How the biaxial strain in its plane controls the mean nearest-neighbour distance of BiSbSe3 (single layer)

The question here is at which biaxial strain in its plane the mean nearest-neighbour distance of BiSbSe3 (single layer) reaches 2.8868 Å, within 0.0010 Å, and we answer it with PET-OMat-S calculations in UPET. What we have to work with is a fixed set of settings, namely 0, +1, +2 and +3 %.

Our opening run at 0 % yields 2.8655 Å.

The value so far is too low, and since stretching a crystal usually moves its atoms apart, the next setting to try is +2 %, which gives 2.8799 Å.

Following a straight line through the last two results lands us near +3.0 %. Running at the closest setting, +3 %, we get 2.8872 Å.

This lands close enough to 2.8868 Å, so we are done after three runs.